Which of 14 crystals of space group P-6m2 has an elastic constant C33 of 373.56 GPa, within 20.00 GPa? To find out, the elastic constant C33 was calculated for one candidate after another with MACE-MPA-0 in MACE 0.3.16.

Earlier calculations give the volume per atom for every candidate, as shown in the following table.

<table>
<tr><th>candidate</th><th>volume per atom (Å³)</th></tr>
<tr><td>HfCo6Si3Ge3</td><td>12.65</td></tr>
<tr><td>VCrMo2N4</td><td>9.30</td></tr>
<tr><td>AlCo2Ag</td><td>13.38</td></tr>
<tr><td>V3Fe3Sn2</td><td>14.81</td></tr>
<tr><td>Co2NiPd</td><td>12.28</td></tr>
<tr><td>HfNb5N6</td><td>10.96</td></tr>
<tr><td>Nb2P3</td><td>16.40</td></tr>
<tr><td>Ru4GeSn</td><td>15.05</td></tr>
<tr><td>Ti3Fe3Sn2</td><td>16.20</td></tr>
<tr><td>MnMoCS</td><td>12.08</td></tr>
<tr><td>HfTaNi6</td><td>12.62</td></tr>
<tr><td>Co2Ni2SiGe</td><td>11.22</td></tr>
<tr><td>Na6CS</td><td>22.00</td></tr>
<tr><td>Y2AgAuO4</td><td>17.17</td></tr>
</table>

For crystals of space group P-6m2, earlier results suggest that a larger volume per atom usually goes with a lower elastic constant C33. This trend helped to decide which candidate to try next.

For the first candidate, Na6CS, the elastic constant C33 is 26.14 GPa. The value is below the target, so the next candidate has a smaller volume per atom. This is Ti3Fe3Sn2 (16.20 Å³), which gives 154.16 GPa. The result falls short of the target, so Co2NiPd was chosen for its smaller volume per atom (12.28 Å³). It gives 371.74 GPa. The result is within the tolerance of the target, which means this is the crystal being looked for. The search took three runs.